### Formation energy among crystals of space group Fm-3m

Search across 12 crystals of space group Fm-3m. Target formation energy: -0.624 eV/atom ± 0.090 eV/atom. Each candidate is run with PBEsol in Quantum ESPRESSO 7.5. Earlier calculations supply mean nearest-neighbour distance for all candidates, listed below.

```json
[
  {"candidate": "Pd7W", "mean nearest-neighbour distance (Å)": 2.743},
  {"candidate": "Sc6TlSnB2", "mean nearest-neighbour distance (Å)": 2.497},
  {"candidate": "Ba2ScBiO6", "mean nearest-neighbour distance (Å)": 2.255},
  {"candidate": "LaYSn6", "mean nearest-neighbour distance (Å)": 3.314},
  {"candidate": "KLaHf2O6", "mean nearest-neighbour distance (Å)": 2.217},
  {"candidate": "Cs2CdPbF6", "mean nearest-neighbour distance (Å)": 2.456},
  {"candidate": "Sr2TiSnO6", "mean nearest-neighbour distance (Å)": 2.124},
  {"candidate": "Sc6InSnB2", "mean nearest-neighbour distance (Å)": 2.498},
  {"candidate": "NaNb2BiO6", "mean nearest-neighbour distance (Å)": 2.161},
  {"candidate": "Li6Br3N", "mean nearest-neighbour distance (Å)": 2.208},
  {"candidate": "Ca2TiReO6", "mean nearest-neighbour distance (Å)": 2.091},
  {"candidate": "Sr2CaMoO6", "mean nearest-neighbour distance (Å)": 2.133}
]
```

The choice follows a trend seen before in crystals of space group Fm-3m. A larger mean nearest-neighbour distance there mostly means a higher formation energy.

1. Pd7W is run first and gives -0.028 eV/atom.
2. Result too high. Next candidate Sc6InSnB2, mean nearest-neighbour distance 2.498 Å, smaller than before. Result -0.540 eV/atom.

This crystal meets the target within tolerance. The search stops here.